# Target volume per atom for Li4ZnCd3As4 (P-43m): search over the pressure

At which pressure does the volume per atom of Li4ZnCd3As4 (P-43m) reach 18.97 Å³, within 0.10 Å³? We answer this with PBE calculations in Quantum ESPRESSO. The available settings are 0, 2, 4 and 6 GPa. No other settings can be run.

The search begins at 0 GPa, which gives 20.35 Å³.

The last result is too high, and pressure lowers the volume per atom. The next setting is 4 GPa. It yields 18.96 Å³.

This meets the target. At 4 GPa the value is 18.96 Å³. The search took two runs.

An interpolation between runs puts the exact value of 18.97 Å³ at about 3.97 GPa.